### Finding the pressure that gives La2AlRuO6 (P4/mmm) a chosen mean nearest-neighbour distance

The pressure is varied for La2AlRuO6 (P4/mmm). The aim is a mean nearest-neighbour distance of 2.056 Å, with a tolerance of 0.003 Å. SevenNet computes each run with SevenNet-l3i5. We can run the calculation at 0, 5, 10 and 20 GPa, and at no other setting.

At 0 GPa, the first run yields 2.074 Å. The value so far is too high. We know that pressure usually brings the atoms closer together. The next setting is therefore 10 GPa. It gives 2.038 Å.

A linear estimate puts the target at about 5.0 GPa. The closest setting we can use is 5 GPa. This yields 2.056 Å. That lies within the tolerance. The search took three runs.